# Finding the pressure at which GeSb2Se4 (I-4m2) reaches a given lattice parameter a

The task is to find the pressure at which GeSb2Se4 (I-4m2) has a lattice parameter a of 5.6223 Å, within 0.0020 Å. For this, calculations are made with PBEsol in VASP. For this question, the settings at which runs can be carried out are 0, 0.5, 1 and 1.5 GPa, and no others.

To begin with, a calculation is made at 0 GPa. It gives 5.6493 Å. The result obtained so far is too high. This can be corrected by using the fact that pressure usually shortens the lattice parameters. On that basis 1 GPa is chosen, giving 5.6212 Å. The required accuracy has been reached, and the search is finished with two runs.